AgCl (rock salt): setting the electron affinity by thickness of a film with (001) faces

We look for the thickness of a film with (001) faces that gives AgCl (rock salt) an electron affinity of 4.530 eV, to within 0.004 eV. Each run is a PBEsol calculation in Quantum ESPRESSO 7.5. Each run must use one of the listed settings. These are 5.4, 10.9, 16.3 and 21.8 Å.

The first run, at 5.4 Å, gives 4.458 eV. At the end of the range, the first run gave a value that is too low. That leaves settings on one side only. Next is 16.3 Å, which gives 4.528 eV. That is close enough to 4.530 eV. The search stops after two runs.